# Picking a crystal from crystals of four elements by its volume per atom

Goal: find which of 15 crystals of four elements comes to a volume per atom of 28.7 Å³, within 0.7 Å³. I ran PBEsol in GPAW, one candidate after another. The table below lists the mean atomic mass of each candidate, which was already known.

```
candidate            mean atomic mass (u)
Zn2PbSeS2 (I-4m2)                   80.18
Ba2TaBiO6 (Fm-3m)                   76.06
ZrSnPb2O6 (R3m)                     72.03
KPtS6I (P312)                       61.49
ZnHgAsBr (R3m)                     105.20
Na2PdBr3Cl (Amm2)                   61.08
WSi2GeO8 (C2/m)                     36.72
PdIrSiGe (Pm)                       99.84
Cs2SnPbBr6 (I4/mmm)                107.12
Mg2ZnNiF8 (P-1)                     27.06
KAs4IO6 (P6/mmm)                    46.81
Ti3TaSi3Ge (Pm)                     60.18
AlGaIn4As6 (Cm)                     83.79
NaLaMg4P4 (P2/m)                    38.30
Sc2AlBiO6 (R3)                      42.19
```

For crystals of four elements, earlier results point to a pattern: a higher mean atomic mass usually comes with a larger volume per atom. That is what I went by here.

First candidate: Zn2PbSeS2, with 24.6 Å³. Since the result is below the target, I picked PdIrSiGe, with a higher mean atomic mass of 99.84 u. Its result is 15.0 Å³. PdIrSiGe broke the rule of thumb, moving away from the target, so mean atomic mass is only a rough guide. The search continued. To bring the value up I chose Cs2SnPbBr6, with a higher mean atomic mass (107.12 u). It gives 39.5 Å³. Linear estimate: mean atomic mass of about 103.91 u. Nearest candidate left: ZnHgAsBr (105.20 u), result 28.9 Å³. That matches the target of 28.7 Å³ within the tolerance, so this crystal is the one, found after four runs.